## Adjusting the biaxial strain in the (001) plane to obtain a chosen minimum direct gap for ZnS (zinc blende)

At which biaxial strain in the (001) plane does the minimum direct gap of ZnS (zinc blende) come to 2.046 eV, within 0.005 eV? This is determined here by calculations with PBEsol, carried out in Elk. Only the settings -1, -0.5, 0, +0.5 and +1 % were available for the runs.

The search begins at 0 %, with a result of 2.090 eV. This is too high, and a single run does not show which direction to go, so a second run is made at -1 %. It gives 2.095 eV. Turning back past the earlier setting, the next run at +1 % yields 2.004 eV, as the previous step moved away from the target. Since the results at 0 % and +1 % bracket the target, +0.5 % is tried next and yields 2.046 eV. The result lies within the tolerance, and the search is complete after four runs.